Search for a target maximum zone-centre phonon frequency without LO shift among crystals of space group P-6m2

Which of 10 crystals of space group P-6m2 has a maximum zone-centre phonon frequency without LO shift of 329 cm⁻¹, within 20 cm⁻¹? To answer this, the maximum zone-centre phonon frequency without LO shift is computed for each candidate in turn, with PBE+D3(BJ) in the unnamed code.

Earlier calculations give the following values of bulk modulus for the candidates.

```
candidate  bulk modulus (GPa)
ReW3Se8                  51.2
WSeS                     61.5
InBAsN                   65.3
WMoS2O2                  79.3
ReTeS                    50.6
GaBAsN                   73.1
MoTeSe                   52.2
AlBAsN                   79.0
TaWAs2Cl2                58.6
TaMoSe4                  52.6
```

Previous results for crystals of space group P-6m2 show bulk modulus and maximum zone-centre phonon frequency without LO shift rising together in most cases, those with a higher bulk modulus having a higher maximum zone-centre phonon frequency without LO shift. This was used to direct the search.

The first calculation, for ReW3Se8, yields a maximum zone-centre phonon frequency without LO shift of 305 cm⁻¹.

To raise the result, a candidate with a higher bulk modulus is selected: MoTeSe (52.2 GPa), giving 336 cm⁻¹.

As the result lies within the tolerance, the search ended with this crystal.